Solution: the number of layers needed for a given minimum direct gap of AuHO2 (Pmn2_1)

The task is to find the number of layers at which AuHO2 (Pmn2_1) has a minimum direct gap of 1.597 eV, to within 0.020 eV. The minimum direct gap is calculated with rVV10 in VASP 6.6.1. Runs are possible at 1, 2, 3 and 5 layers and at no other setting.

A first run is made at 1 layer, and it gives 1.664 eV.

Next comes 2 layers, which gives 1.608 eV. It is chosen because the first run, made at the extreme setting, gave a value that was too high, so only settings on the opposite side are left to try. That result is close enough to 1.597 eV, and the search stops after two runs.